The goal was to identify which of 13 crystals of space group Imm2 has a maximum zone-centre phonon frequency without LO shift of 707 cm⁻¹ to within 20 cm⁻¹. For this purpose, the maximum zone-centre phonon frequency without LO shift was calculated with PET-OMat-S+D3(BJ) in UPET 0.3.1, one candidate after another. The table below lists the mean nearest-neighbour distance of each candidate, as known from earlier calculations.

\begin{tabular}{lr}
\hline
candidate & mean nearest-neighbour distance (Å) \\
\hline
ZnHg4Te5 & 2.758 \\
InB3N4 & 1.525 \\
AlGa2As2P & 2.395 \\
Al5AsP4 & 2.368 \\
Al2InSbP2 & 2.442 \\
CsRbGa2BrCl5 & 2.718 \\
Al2InP2N & 2.095 \\
CsRbIn2BrCl5 & 2.833 \\
CsRbAl2BrCl5 & 2.676 \\
VReMo2S8 & 2.371 \\
Mg5TeSeS3 & 2.503 \\
W2TeSe3 & 2.568 \\
B3AsP2 & 1.962 \\
\hline
\end{tabular}

Earlier results for crystals of space group Imm2 link a larger mean nearest-neighbour distance to a lower maximum zone-centre phonon frequency without LO shift in most cases, and this tendency served as a guide in choosing among them. The initial calculation, for Al2InSbP2, gives 433 cm⁻¹. As the value lies below the target, the search continued with Al2InP2N, which has a smaller mean nearest-neighbour distance of 2.095 Å and gives 716 cm⁻¹. Al2InP2N meets the target with 716 cm⁻¹, after two runs in total.